The question addressed here is which strain along [110] under uniaxial stress gives NaLaTi2O6 (P4/mmm) a mean nearest-neighbour distance of 2.0702 Å, with a tolerance of 0.0004 Å. The answer is obtained from PBEsol calculations in Quantum ESPRESSO. Calculations are available only at the following settings: -1.6, -0.8, 0, +0.8 and +1.6 %.

The search begins at 0 %, where the result is 2.0737 Å.

With the value too high, the relation that stretching a crystal usually moves its atoms apart determines the side on which to continue. The run at -0.8 % returns 2.0704 Å.

This value agrees with the target of 2.0702 Å within the tolerance, so no further run is required.